### Finding a crystal with the right volume per atom among crystals of three elements

Which of these 11 crystals of three elements has a volume per atom of 12.65 Å³? We accept anything within 0.50 Å³ and check candidates one by one with MACE-MPA-0 calculations in MACE 0.3.16.

Here is the mean atomic mass of each candidate, known before the search starts.

| candidate | structure | mean atomic mass (u) |
|---|---|---|
| TaBiO4 | Cmmm | 75.7 |
| SrRuO3 | Cmcm | 47.3 |
| FeCo2Pd5 | Pm | 88.2 |
| Mg3Zn5O8 | P3m1 | 33.0 |
| ScGe4Sn3 | Pm-3m | 86.5 |
| KNbS2 | P6_3/mmc | 49.0 |
| Ti8C3N | C222 | 36.1 |
| MnHgS2 | P3m1 | 79.9 |
| Al3Cu3Ir2 | P-6m2 | 82.0 |
| NiPdSn8 | C222 | 111.5 |
| Ta3Pt5W2 | P4/mmm | 188.6 |

Earlier results for crystals of three elements show that those with a higher mean atomic mass mostly have a larger volume per atom, and we use this to guide the choice.

1. The first candidate is NiPdSn8, which gives 23.95 Å³.
2. The result exceeds the target, so a lower mean atomic mass is needed. Mg3Zn5O8 has 33.0 u and gives 12.30 Å³.

So this crystal is the one we wanted, and we are done.